Tuning Si7Ge (P-43m) to a target mean nearest-neighbour distance by way of the biaxial strain in the (001) plane

For Si7Ge (P-43m), the biaxial strain in the (001) plane is varied until the mean nearest-neighbour distance is 2.364 Å within 0.002 Å. Each run is a PBE calculation in GPAW 26.7.0. We can run at -3.6, -2.4, -1.2 and 0 %, nothing in between.

Starting at -1.2 %: 2.368 Å. Stretching a crystal usually moves its atoms apart. With the current value too high, that points to -3.6 %, which gives 2.345 Å. With the target between the values at -3.6 % and -1.2 %, the run at -2.4 % gives 2.357 Å. The target of 2.364 Å is bracketed by -2.4 % and -1.2 %, adjacent settings whose results both fall outside the tolerance. The nearer one is -1.2 % (2.368 Å). By straight-line interpolation the target would be reached at about -1.6 %.